For NbVCN (R3m), the Fermi velocity depends on the biaxial strain in the (0001) plane. This search finds the biaxial strain in the (0001) plane that gives a Fermi velocity of 4.70 ×10⁵ m/s, within 0.02 ×10⁵ m/s. The calculations are done with r2SCAN+rVV10 in VASP 6.6.1. The structures used here come from a prior relaxation with r2SCAN. Runs are possible only at the following settings: -2.4, -1.6, -0.8 and 0 %.

At -1.6 %, the first run gives 4.81 ×10⁵ m/s.

The value is too high. One run is not enough to know which way to go. A second run at -0.8 % provides this. It gives 4.70 ×10⁵ m/s. The result matches the target of 4.70 ×10⁵ m/s within the tolerance. No further runs are needed.